### Finding the pressure that gives BaSrHfTiO6 (F-43m) a target band gap

We want to find the pressure at which BaSrHfTiO6 (F-43m) has a band gap of 2.588 eV, to within 0.010 eV, using PBEsol in GPAW. The calculations can only be carried out at 0, 5, 10, 15 and 20 GPa, so the answer has to come from among these settings.

The first run, at 0 GPa, gives 2.471 eV.
Since the extreme setting we began with gave a value that was too low, the search could only proceed in one direction. Running 10 GPa next gave 2.592 eV.
That is close enough to the target of 2.588 eV, and no further runs are needed.